Among 9 crystals of space group R-3m, we look for one that reaches a formation energy of -0.281 eV/atom, within 0.030 eV/atom, calculating each candidate with PBEsol in VASP.

We start from the mean atomic mass of each candidate, which the table gives:

| candidate | mean atomic mass (u) |
|---|---|
| Ba3Nb2O8 | 55.8 |
| Rb4Au7Sn2 | 150.6 |
| MnRu3 | 89.5 |
| Sn5TeSe2S2 | 94.3 |
| Al3Ni2 | 39.7 |
| PtRh | 149.0 |
| Ti2AlB6 | 20.8 |
| Li4IN | 28.1 |
| KLiI2O8 | 35.7 |

Earlier results for crystals of space group R-3m show that those with a higher mean atomic mass mostly have a higher formation energy, and this guides the choice of the next candidate.

The first candidate, Al3Ni2, gives -0.354 eV/atom. The result lies below the target. We therefore turn to Ba3Nb2O8, whose mean atomic mass of 55.8 u is higher, and obtain -2.971 eV/atom. Ba3Nb2O8 does not follow the rule of thumb: its result lies further from the target, so more than the mean atomic mass matters. Since the value is too low, we choose Rb4Au7Sn2, with a higher mean atomic mass of 150.6 u. The calculation gives -0.290 eV/atom. The crystal thus fulfils the condition, and the search ends after three runs.